**Searching films that contain tantalum for a chosen work function**

To find a work function of 3.490 eV, within 0.060 eV, among 11 films that contain tantalum, we evaluate the candidates one at a time with r2SCAN in GPAW 26.7.0.

Earlier calculations give the mean nearest-neighbour distance of each candidate, as the table below lists.

\begin{tabular}{lrrr}
\hline
candidate & crystal structure & film & mean nearest-neighbour distance (Å) \\
\hline
TaTe4(100) & P4/mcc & 6.6 Å & 2.8518 \\
Hf2TaC3(001) & Immm & 14.5 Å & 2.2224 \\
TaNbC(11-20) & P3m1 & 4.7 Å & 2.0947 \\
TaAs(100) & I4\_1md & 6.9 Å & 2.5559 \\
HfTa2Si6(001) & C222 & 19.9 Å & 2.5867 \\
TaC(001) & rock salt & 6.7 Å & 2.1595 \\
TaAsP(100) & C2/m & 12.1 Å & 2.5461 \\
TiTaSi4(110) & F222 & 6.2 Å & 2.4418 \\
TaVRu2(110) & P4/mmm & 4.1 Å & 2.5348 \\
TaP(110) & I4\_1md & 4.7 Å & 2.4839 \\
Ta2V7(111) & – & 8 Å, Ta at the surface & 2.5360 \\
\hline
\end{tabular}

The search draws on a trend among films that contain tantalum: in earlier results, those with a larger mean nearest-neighbour distance mostly show a larger work function.

First in line is TaAsP(100), with a calculated work function of 4.777 eV.

Since the value is too high, the search moves to TaNbC(11-20), whose mean nearest-neighbour distance is smaller at 2.0947 Å. Its result is 3.464 eV.

This matches the target of 3.490 eV, and the search stops after two runs.